Searching among crystals that contain gallium for a crystal with a chosen bulk modulus

Which of 16 crystals that contain gallium has a bulk modulus of 120.36 GPa, to within 3.00 GPa? The bulk modulus is calculated for one candidate after another with PW91 in SIESTA 5.4.2. From earlier calculations, mean nearest-neighbour distance is already known for each candidate:

```
candidate,mean nearest-neighbour distance (Å)
CaGa2Se4 (I-4),2.526
AlGaAg2Te4 (I-4),2.711
LaGa2 (P6/mmm),2.790
LuGaIn2 (P4/mmm),3.152
YGa2 (P6/mmm),2.690
AlGaBiSb (P3m1),2.733
GaBP2 (R3m),2.117
GaAs (rock salt),2.714
GaAlSb2 (P3m1),2.698
GaH2F (P4/mmm),1.799
Ga2Pt (antifluorite),2.613
YGaN2 (P-4m2),2.101
SrGa2 (P6/mmm),2.847
GaAlN2 (P3m1),1.929
GaIn2Sb3 (Imm2),2.767
GaP (wurtzite),2.395
```

Guiding the choice is a rule from earlier results for crystals that contain gallium: as mean nearest-neighbour distance rises, bulk modulus mostly falls. Starting with GaAlSb2, the calculation gives 46.72 GPa. Since the result is too low, YGaN2 is chosen next for its smaller mean nearest-neighbour distance of 2.101 Å, and it gives 122.38 GPa. Being within the tolerance, this crystal concludes the search.